# Which of the crystals that contain mercury has the wanted transverse speed of sound

Problem: which of the 9 crystals that contain mercury has a transverse speed of sound of 1.13 km/s, to within 0.03 km/s? The transverse speed of sound is calculated with r2SCAN in GPAW, one candidate at a time. Known values of mean atomic mass for the candidates:

\begin{tabular}{lrr}
\hline
candidate & structure & mean atomic mass (u) \\
\hline
HgCdSe2 & P-4m2 & 118 \\
Zn2Hg2SeS3 & Pmm2 & 88 \\
ZnCdHgS3 & P3m1 & 79 \\
Zn2Hg2SeS3 & P3m1 & 88 \\
GaAuHg2Te4 & I-4 & 147 \\
Cd2Hg2SeS3 & Pmm2 & 100 \\
ZnHgSeS & Pmm2 & 94 \\
HgSe & P3\_121 & 140 \\
Cu2HgI4 & I-42m & 119 \\
\hline
\end{tabular}

In earlier results for crystals that contain mercury, the mean atomic mass and transverse speed of sound mostly move in opposite directions, a higher mean atomic mass going with a lower transverse speed of sound. This shapes the choice. The calculation for Cu2HgI4, taken first, gives 1.22 km/s. Too high. We therefore take HgSe, whose mean atomic mass is higher (140 u), and obtain 1.13 km/s. The result agrees with the target of 1.13 km/s within the tolerance, so this is the crystal sought.